Finding the pressure that gives CaHf2PbO6 (Amm2) the wanted lattice parameter a

At which pressure does the lattice parameter a of CaHf2PbO6 (Amm2) reach 4.0704 Å, within 0.0010 Å? I answer this question with PBEsol calculations in VASP 6.6.1. I can only run the calculation at the following settings: 0, 2.5, 5 and 10 GPa.

The first run, at 0 GPa, gives 4.0850 Å. My result is too high at this point. Since pressure usually shortens the lattice parameters, the next setting should be 5 GPa. It gives 4.0711 Å. The result is close enough to the target, so I end the search after two runs.